Search over biaxial strain in the (001) plane for AlGa5As6 (Cm), target density 4.88 g/cm³ within 0.01 g/cm³, using PBE in GPAW. Runs are possible only at -1.5, -0.75, 0, +0.75 and +1.5 %.

The first setting, +1.5 %, gives 4.67 g/cm³. Because stretching a crystal usually lowers its density and the current value is too low, 0 % is tried next. It gives 4.78 g/cm³.

By a linear estimate the target lies at about -1.36 %. Next run at -1.5 %, the nearest setting: 4.89 g/cm³. This lies within tolerance. No further runs are needed.

Below is every run from this text, in run order.

| strain (%) | density (g/cm³) |
|---|---|
| 1.5 | 4.67 |
| 0 | 4.78 |
| -1.5 | 4.89 |